Among 8 crystals that contain mercury, one with a degree of spin polarisation near the Fermi level of 48.6 % (tolerance 1.0 %) is sought. Candidates are calculated one by one using PBE in FLEUR MaX-R8.1. Relaxation of the structures had been done separately with PBEsol.

Candidates and their known mean atomic masses:

```
candidate           mean atomic mass (u)
HgRu4Pb (P-6m2)                   135.34
LuVHg (I4mm)                      142.17
Ba2CoHgO4 (P4/mmm)                 74.77
NaNdMgHg (F-43m)                   98.03
LiNdMgHg (F-43m)                   94.02
HgOs4Pb (P-6m2)                   194.78
MnHgTe2 (P-3m1)                   127.68
ScVHg (I4mm)                       98.83
```

Among crystals that contain mercury, a higher mean atomic mass has mostly gone with a lower degree of spin polarisation near the Fermi level in earlier results, and the search uses this to choose the next candidate.

The first candidate is MnHgTe2. Its degree of spin polarisation near the Fermi level comes out as 17.7 %. Too low. Moving to a lower mean atomic mass, Ba2CoHgO4 (74.77 u) is calculated and yields 49.0 %. This crystal meets the target, and no further candidates need to be checked.